Here the candidates are 11 crystals of space group P2/m, and the target is a maximum zone-centre phonon frequency without LO shift of 162.95 cm⁻¹ within 10.00 cm⁻¹. We compute it with MACE-MPA-0 in MACE 0.3.16 for one crystal at a time. The mean nearest-neighbour distance of every candidate is already known from previous calculations. The values are collected here:

```
candidate   mean nearest-neighbour distance (Å)
ZrMo3N4                                  2.1920
TiNb2Re                                  2.6963
TiMo3N4                                  2.1528
Ni5Si3Ge2                                2.4180
TiNb3                                    2.8273
MnFe2Ni                                  2.5191
InAg7O4                                  2.1090
Al8CoNi4Ag                               2.4354
ZnFe6Ge                                  2.4856
W3MoSi8                                  2.6100
HfMo3N4                                  2.1988
```

What we know from crystals of space group P2/m is that a larger mean nearest-neighbour distance tends to come with a lower maximum zone-centre phonon frequency without LO shift. The choice of candidates follows from this.

Starting with InAg7O4, we find a maximum zone-centre phonon frequency without LO shift of 495.73 cm⁻¹. That is too high, so the next candidate has a larger mean nearest-neighbour distance: W3MoSi8, with 2.6100 Å. It gives 399.49 cm⁻¹. The value exceeds the target. Next is TiNb3, with a larger mean nearest-neighbour distance, namely 2.8273 Å. The calculation gives 169.91 cm⁻¹. We have found the crystal we were looking for, after three runs.